For Zr3VC4 (Pm-3m), I look for the biaxial strain in the (110) plane at which the strain normal to the plane comes to 1.1 %, within 0.1 %, using PBEsol in Quantum ESPRESSO. I can run the calculations at -2, -1, +1 and +2 % and at no other settings.

The first result, at -1 %, is 0.6 %.

At this point the result is too low, and a crystal that is stretched in a plane usually gets thinner across it. That points to -2 %, and the run there gives 1.1 %.

This meets the target 1.1 % within the tolerance, so no further runs are needed.